**Screening crystals of space group Pmmm for a target density**

Calculations with PET-OMat-S in UPET 0.3.1 are made one candidate at a time to find which of 11 crystals of space group Pmmm has a density of 11.9 g/cm³, within 0.3 g/cm³. For every candidate, the mean atomic mass is known in advance, as listed here.

| candidate | mean atomic mass (u) |
|---|---|
| Sn2Pb2TeS3 | 109.45 |
| Al4CoNi2Rh | 48.39 |
| Mn3In2Re3C2 | 97.71 |
| MnFe2Ni2Pt3 | 108.66 |
| CoNiPdPt | 104.78 |
| ZrTi2WSi4 | 60.39 |
| MnCoNi2Pd2Pt2 | 104.28 |
| MnNiPdPt | 103.78 |
| WSi2GeO8 | 36.72 |
| YScAlN3 | 33.81 |
| TiTa3C4 | 79.85 |

In earlier results for crystals of space group Pmmm, the density is mostly higher when the mean atomic mass is higher. This relation is used to select the next candidate.

First, CoNiPdPt is calculated. Its density is 13.1 g/cm³.

With the result too high, the search turns to a lower mean atomic mass. MnNiPdPt, with 103.78 u, gives 12.4 g/cm³.

The value lies above the target, so Mn3In2Re3C2, whose mean atomic mass is lower at 97.71 u, is calculated next. It gives 12.0 g/cm³.

The search ends here, since this crystal meets the target within the tolerance.